To find which of 11 crystals that contain nickel came to a density of 4.4 g/cm³, within 0.2 g/cm³, candidates were calculated singly in SIESTA 5.4.2 with BLYP. The candidates are listed below with their known mean atomic mass.

```
candidate      structure  mean atomic mass (u)
Zr2InNi2          P4/mbm                  82.9
Ta4NiPt             I422                 162.9
ZnNi3N             Pm-3m                  51.1
Zr2Ni             I4/mcm                  80.4
FeCoNiPt            Pmmm                  92.1
MnFeCo2Ni2Pt2       Pmmm                  92.0
NiSi            P6_3/mmc                  43.4
SrZrNi2Sb2           R3m                  90.0
Ni3Sn               Pmmn                  73.7
SrTiNi2Sb2           R3m                  82.7
CoNiIrSi6           I4mm                  53.2
```

In earlier results for crystals that contain nickel, those with a higher mean atomic mass tended to have a higher density. Candidates were chosen with this in mind.

The search began with Zr2Ni, which gave 7.0 g/cm³.

Since the value exceeded the target, the next candidate was CoNiIrSi6, with a lower mean atomic mass of 53.2 u. Its result was 6.0 g/cm³.

The result was too high, so a crystal with a lower mean atomic mass was taken next: NiSi, whose mean atomic mass is 43.4 u. It gave 4.4 g/cm³.

With this result the crystal sought was found, and no further candidates were calculated.